Selecting among crystals that contain ruthenium by elastic constant C13

Which of 12 crystals that contain ruthenium has an elastic constant C13 of 137.7 GPa, within 4.0 GPa? The candidates were calculated one at a time with PBEsol in Quantum ESPRESSO to answer this. Previous calculations supply the formation energy for all candidates, listed in the table that follows.

| candidate | structure | formation energy (eV/atom) |
|---|---|---|
| NiRu2 | P6_3/mmc | 0.096 |
| Al3NiRhRu | P4mm | -0.817 |
| TiAl2Ru3 | P4/mmm | -0.694 |
| TiRu6Mo | P4/mmm | -0.091 |
| AlRu | CsCl type | -0.626 |
| Ru4Si3Ge | R3 | -0.597 |
| TiNb2Ru3 | P4/mmm | -0.373 |
| IrRu | P4/mmm | -0.027 |
| NbRuCN | R3m | -0.356 |
| RuO2 | rutile | -1.127 |
| Ti2RuMo | P4/mmm | -0.418 |
| LaRu2Si2 | I4/mmm | -0.893 |

Among crystals that contain ruthenium, a higher formation energy has mostly gone along with a higher elastic constant C13 in earlier results, which served as a guide in this search.

Starting with Ru4Si3Ge, the calculation yields 130.4 GPa.

The value is too low, which points to a crystal with a higher formation energy, and Ti2RuMo, whose formation energy is -0.418 eV/atom, yields 136.9 GPa.

The search closes with Ti2RuMo, whose value of 136.9 GPa meets the target of 137.7 GPa, after two runs.